### AlInO3 (R3c): matching a target band gap by adjusting the pressure

The question here is at which pressure the band gap of AlInO3 (R3c) reaches 2.557 eV, within 0.010 eV. We answer it with PBE calculations in VASP. Runs can be done at 0, 5, 10 and 15 GPa, but not at any setting in between or beyond.

We start at 0 GPa and get 2.279 eV.

The first run used the setting at one end of the range, and its value came out too low. That leaves only settings on one side, so the next run uses 5 GPa. It gives 2.389 eV.

The direction was right, but the step fell short. Continuing to 15 GPa gives 2.554 eV.

That is close enough to the target of 2.557 eV, so the search ends after three runs.